LDA calculations in Quantum ESPRESSO 7.5, one candidate at a time, are used to find which of 12 crystals with the cubic perovskite structure reaches a shear modulus of 118.9 GPa within 5.0 GPa.

Previously calculated volumes per atom of the candidates are given below.

| candidate | volume per atom (Å³) |
|---|---|
| BaTaO3 | 13.26 |
| BaLiH3 | 11.86 |
| CaTiO3 | 10.98 |
| CsCaCl3 | 28.84 |
| CaGeO3 | 10.15 |
| RbAgF3 | 15.47 |
| BaNbO3 | 13.28 |
| CaSiO3 | 8.86 |
| NaTaO3 | 11.86 |
| BaZrO3 | 14.33 |
| RbCaCl3 | 28.36 |
| TiSnO3 | 11.53 |

For crystals with the cubic perovskite structure, earlier results link a larger volume per atom mostly to a lower shear modulus. This guides the selection.

For CaGeO3, the first candidate, the shear modulus is 134.3 GPa. Since the value lies above the target, we turn to BaLiH3, whose volume per atom is larger at 11.86 Å³. It gives 45.7 GPa. From a straight line through the last two points, the target lies at a volume per atom near 10.45 Å³. We calculate CaTiO3 (10.98 Å³) and obtain 118.6 GPa. This is the crystal sought, found after three runs.